Calculations with EAM in LAMMPS 22 Jul 2025 are used to find out which biaxial strain in the (0001) plane brings the volume per atom of AuPd (R-3m) to 16.16 Å³, to within 0.02 Å³. Calculations can only be carried out at the following settings: 0, +0.75, +1.5 and +2.25 %.

The value at 0 %, the first setting tried, is 15.84 Å³. The current result is too low. From physics it is known that stretching a crystal usually gives it more volume. Following this, the next run used +1.5 % and gave 16.05 Å³.

A linear estimate from the last two runs gives about +2.29 %. The next run is therefore made at +2.25 %, the nearest available setting, and gives 16.15 Å³. This is within the tolerance of the target, so the search ends here.